Here we look for a biaxial strain in the (001) plane that brings the in-plane stress of Cd4TeSe2S (Pm) to −1.26 GPa. The tolerance is 0.10 GPa. The runs use PET-MAD-S 1.6 in UPET. The calculations can be done at -2, -1, +1 and +2 %. No other settings are available.

At −1 %, the first run gives −0.65 GPa. The last value was too high. Since more stretching needs more tensile stress, the right move is toward −2 %. The result there is −1.30 GPa. That is within the tolerance, so the search stops here.